I want to find which of the 11 films that contain oxygen reaches an electron affinity of 5.02 eV, within 0.10 eV. To answer this I calculate one candidate at a time with PBE in VASP 6.6.1.

I collected the band gap of the candidates from earlier calculations in the following table.

| candidate | crystal structure | film | band gap (eV) |
|---|---|---|---|
| Si4SeO7(010) | – | 9 Å, Se at the surface | 0.67 |
| AgBiO2(110) | Pmc2_1 | 10.6 Å | 1.58 |
| MgO(110) | – | 14 Å, Mg at the surface | 2.09 |
| PbCO3(001) | Pnma | 12.8 Å | 3.25 |
| ZrTiPb2O6(010) | Amm2 | 16.1 Å | 2.47 |
| TeO3(11-20) | R-3c | 5.1 Å | 0.86 |
| AlHO2(110) | Pnma | 4.1 Å | 3.93 |
| Na2BiSbO4(100) | C2 | 8.8 Å | 1.81 |
| ZnSiO3(100) | C2/m | 11.8 Å | 1.33 |
| NbCuO3(100) | C2/m | 7.6 Å | 1.46 |
| LuTaO4(010) | Pc | 5.1 Å | 3.86 |

Earlier results for films that contain oxygen show that those with a larger band gap mostly have a smaller electron affinity. This relation guides the choice among the candidates.

The first calculation, for AgBiO2(110), gives an electron affinity of 2.72 eV. Since the result is below the target, I picked a crystal with a smaller band gap: Si4SeO7(010), at 0.67 eV. It gives 5.04 eV. This is the crystal I was looking for, so the search ends here.